Runs with PBE in VASP are used to find a crystal with a maximum zone-centre phonon frequency without LO shift of 330.89 cm⁻¹, within 30.00 cm⁻¹. There are 10 crystals that contain calcium to choose from, and they are calculated one at a time.

The volume per atom of each candidate is known from earlier calculations. The table lists these values.

\begin{tabular}{lr}
\hline
candidate & volume per atom (Å³) \\
\hline
CaMgH4 (P2\_1/m) & 10.7 \\
Ca2ZnPt (Amm2) & 24.9 \\
Ca2InAgO4 (P4/mmm) & 17.5 \\
CaCrO4 (I4\_1/amd) & 14.2 \\
Ca2ScNbO6 (P4/mmm) & 13.2 \\
CaMgSi (Pnma) & 22.9 \\
BaCaSn2O6 (P4/mmm) & 14.0 \\
CaLi5 (P6/mmm) & 24.3 \\
BaCaHf2O6 (Pmm2) & 14.4 \\
Ba3CaF8 (Pm-3m) & 18.6 \\
\hline
\end{tabular}

The choice of candidates is guided by earlier results. For crystals that contain calcium, those with a larger volume per atom mostly have a lower maximum zone-centre phonon frequency without LO shift.

The first run is for CaCrO4. It gives 913.33 cm⁻¹.

The result is too high. So the search turns to a larger volume per atom. The choice is CaMgSi, at 22.9 Å³. Its result is 286.33 cm⁻¹.

This is below the target. The next crystal is Ba3CaF8, whose volume per atom of 18.6 Å³ is smaller. It gives 330.83 cm⁻¹.

The result matches the target of 330.89 cm⁻¹ within the tolerance. The search ends with this crystal.